### Finding the biaxial strain in the (001) plane that gives MoO3 (P2_1/m) a chosen maximum zone-centre phonon frequency without LO shift

For MoO3 (P2_1/m), we look for the biaxial strain in the (001) plane at which the maximum zone-centre phonon frequency without LO shift comes to 994.80 cm⁻¹, within 0.60 cm⁻¹. Each run is a calculation with rVV10 in the unnamed code. Calculations are available only at the following settings: 0, +1.5, +3 and +4.5 %.

A first run at +4.5 % yields 981.98 cm⁻¹. Since the first run already sat at one end of the range of settings and its value was too low, the remaining candidates all lie on one side of it. Of these, +1.5 % comes next, and it gives 990.04 cm⁻¹.

From a straight line through the two most recent results, the target lies at about -0.3 %. So the next run is at 0 %, the nearest available setting. It gives 994.39 cm⁻¹. That is close enough to 994.80 cm⁻¹, and the search stops after three runs.